Biaxial strain in the (100) plane as a handle on the strain normal to the plane of SnSiO4 (P2_1)

In this exercise, the biaxial strain in the (100) plane is varied until the strain normal to the plane of SnSiO4 (P2_1) lies within 0.10 % of -1.31 %. The strain normal to the plane is calculated with PBE in VASP 6.6.1. For this exercise, the available settings are limited to -1.6, -0.8, +0.8 and +1.6 %.

At -0.8 %, the first run gives 0.65 %. So far the result is too high, and it is known that a crystal that is stretched in a plane usually gets thinner across it. The search therefore continues with +0.8 % and obtains -0.68 %. Drawing a straight line through the last two results gives an estimate of about +1.56 %. We run at +1.6 %, the nearest available setting, and get -1.36 %. That is close enough to -1.31 % to lie within the tolerance, so the search stops after three runs.